Search across 9 point defects in crystals that contain cadmium. Target change in volume per atom: 0.4 % ± 0.1 %. Each candidate is run with HSE06 in the unnamed plane-wave code.

For each candidate, distance to the site's neighbours is already known from earlier calculations:

```
candidate   crystal structure                      defect  mean distance to neighbours (Å)
CdGeP2                  I-42d   N-doped, cell of 32 atoms                             2.15
Ga4CdSb4Se                R3m  As-doped, cell of 40 atoms                             2.54
CdSiP2                  I-42d  Bi-doped, cell of 40 atoms                             2.76
CdAg2GeTe4              I-42m  Sn-doped, cell of 32 atoms                             2.77
In2CdO4                spinel  Ga-doped, cell of 56 atoms                             2.03
Cd2SnO4                  Pbam  Ag-doped, cell of 28 atoms                             2.36
Mg2CdSe3                   Cc                    5.56% As                             2.65
InCdAgSe3                  Cm  Al-doped, cell of 36 atoms                             2.44
Al4CdP4Se                 R3m   S-doped, cell of 40 atoms                             2.48
```

Earlier results for point defects in crystals that contain cadmium show that a larger distance to the site's neighbours mostly comes with a larger change in volume per atom. This guides the choice of candidate.

1. Starting with N-doped CdGeP2, the change in volume per atom comes out as -3.2 %.
2. Result too low. Next candidate Sn-doped CdAg2GeTe4, distance to the site's neighbours 2.77 Å, larger than before. Result 1.3 %.
3. A straight line through the last two results puts the target at a distance to the site's neighbours of about 2.65 Å. Closest remaining: Mg2CdSe3 with 5.56% As (2.65 Å), giving 0.3 %.

Target met. This crystal ends the search after three runs.